At what biaxial strain in the (0001) plane does Si3Ge3N8 (R3) reach a minimum direct gap of 4.776 eV, to within 0.030 eV? Calculations with HSE06 in VASP answer this. Structures were not relaxed in these runs but taken from a prior relaxation with PBEsol. Only the settings -1.5, -0.75, 0, +0.75 and +1.5 % are available for runs.

The first run, at −1.5 %, gives 4.970 eV. The first run used the setting at one end of the range, and its value came out too high. That leaves only the settings on one side, so −0.75 % is tried next. It gives 4.885 eV.

Drawing a straight line through the last two results puts the target at roughly +0.21 %. We therefore run at 0 %, the closest setting available, and get 4.755 eV. The result lies within the tolerance, which ends the search after three runs.